The task was to identify, among 12 films that contain tin, a crystal with a surface energy of 1.0 J/m² ± 0.1 J/m². I calculated candidates one by one using MACE-MPA-0 in MACE 0.3.16. The mean nearest-neighbour distance of each candidate is known from earlier calculations and is listed below.

```json
[
  {"candidate": "PbSnS2(110)", "crystal structure": "Pmc2_1", "film": "14.8 Å", "mean nearest-neighbour distance (Å)": 2.65},
  {"candidate": "HfSnO4(100)", "crystal structure": "Cmmm", "film": "10.1 Å", "mean nearest-neighbour distance (Å)": 2.05},
  {"candidate": "Cu3AuSn4(10-10)", "crystal structure": "P-3m1", "film": "3.7 Å", "mean nearest-neighbour distance (Å)": 2.62},
  {"candidate": "Si3GeSn2C4(11-20)", "crystal structure": "R3m", "film": "3.4 Å", "mean nearest-neighbour distance (Å)": 1.93},
  {"candidate": "CdSnP2(11-20)", "crystal structure": "R3m", "film": "6.2 Å", "mean nearest-neighbour distance (Å)": 2.54},
  {"candidate": "Mg3SnPb2Se6(010)", "crystal structure": "C2/m", "film": "6.2 Å", "mean nearest-neighbour distance (Å)": 2.76},
  {"candidate": "CdSnO3(0001)", "crystal structure": "R-3", "film": "20.0 Å", "mean nearest-neighbour distance (Å)": 2.11},
  {"candidate": "MgSn(100)", "crystal structure": "Pmmn", "film": "8.9 Å", "mean nearest-neighbour distance (Å)": 2.97},
  {"candidate": "MgSnO2(010)", "crystal structure": "P2_1/m", "film": "7.1 Å", "mean nearest-neighbour distance (Å)": 2.04},
  {"candidate": "ZnSnN2(11-20)", "crystal structure": "R3m", "film": "5.1 Å", "mean nearest-neighbour distance (Å)": 1.99},
  {"candidate": "CoSn(10-10)", "crystal structure": "P6/mmm", "film": "10.7 Å", "mean nearest-neighbour distance (Å)": 2.55},
  {"candidate": "ZnSn2O5(001)", "crystal structure": "Cmcm", "film": "5.2 Å", "mean nearest-neighbour distance (Å)": 1.99}
]
```

Among films that contain tin, earlier results indicate that a larger mean nearest-neighbour distance usually comes with a lower surface energy. This tells me which candidate to try. I started with CdSnP2(11-20) and obtained 0.5 J/m². The result is below the target. Next came CdSnO3(0001), with a smaller mean nearest-neighbour distance of 2.11 Å, which gave 0.6 J/m². Since the value falls short of the target, I took Si3GeSn2C4(11-20), whose mean nearest-neighbour distance is smaller at 1.93 Å. The result was 0.9 J/m². This crystal is the one I was looking for.